Density of NiSi (Pnma) and the biaxial strain in the (100) plane required for a given value

Calculations with PET-OMAD-S in UPET are carried out at several values of the biaxial strain in the (100) plane until the density of NiSi (Pnma) lies within 0.004 g/cm³ of 6.123 g/cm³. Calculations are available at the following settings only: -1.5, -1, -0.5 and 0 %.

The initial run is made at 0 % and gives 6.093 g/cm³. Given that stretching a crystal usually lowers its density, a value that is too low points towards -1 %. The run at that setting gives 6.149 g/cm³. A linear estimate from the last two results places the target near -0.54 %. The closest setting that can be used is -0.5 %, which yields 6.121 g/cm³. The result meets the target within the tolerance, and the search stops here, after three runs.

For reference, the runs are set out below in the order in which they were made.

```
strain (%)  density (g/cm³)
0                     6.093
-1                    6.149
-0.5                  6.121
```